# The effective electron mass of crystals of four elements and the choice of a crystal

Here the search runs over 11 crystals of four elements. The aim is an effective electron mass of 0.57 mₑ, within 0.07 mₑ, and each candidate is calculated separately with PBEsol in SIESTA 5.4.2.

We begin from the band gap of the candidates, available from earlier calculations and listed below.

\begin{tabular}{lr}
\hline
candidate & band gap (eV) \\
\hline
ZrCdB2O6 (R-3) & 4.01 \\
GaInBi2O6 (P-6m2) & 1.25 \\
CaMo2PbO8 (I-4) & 2.60 \\
NaLaTeSe (R3m) & 1.56 \\
Ba2ZrPbO6 (I4/m) & 2.03 \\
Mg2AlAgTe4 (I-42m) & 1.76 \\
Cd2SiSnP4 (I-4) & 1.23 \\
ZrMn2SnO6 (R3) & 0.88 \\
BaCaZr2O6 (P4/mmm) & 3.12 \\
CsKPdF6 (F-43m) & 2.19 \\
KNaI2O8 (R-3m) & 2.33 \\
\hline
\end{tabular}

In earlier results for crystals of four elements, the crystals whose band gap is larger mostly have an effective electron mass that is larger. This trend guides the choice.

1. We begin with BaCaZr2O6 and obtain 0.48 mₑ.
2. The value falls short, so we pick ZrCdB2O6, whose band gap is larger at 4.01 eV. It yields 0.60 mₑ.

With this, the crystal that matches the target of 0.57 mₑ has been found.